Calculations with PBEsol, performed in GPAW, are used to locate the strain along [100] under uniaxial stress at which Si3Ge5 (Cm) has a mean nearest-neighbour distance of 2.4126 Å, within 0.0010 Å. Within this study, a crystal can be computed at 0, +1.5, +3 and +4.5 % only.

The search begins at +4.5 %, where the result is 2.4188 Å.

It is well established that stretching a crystal usually moves its atoms apart. As the current result was too high, the setting +3 % was the sensible next choice, and it returned 2.4131 Å.

The search is complete after two runs: at +3 % the value is 2.4131 Å, within the tolerance.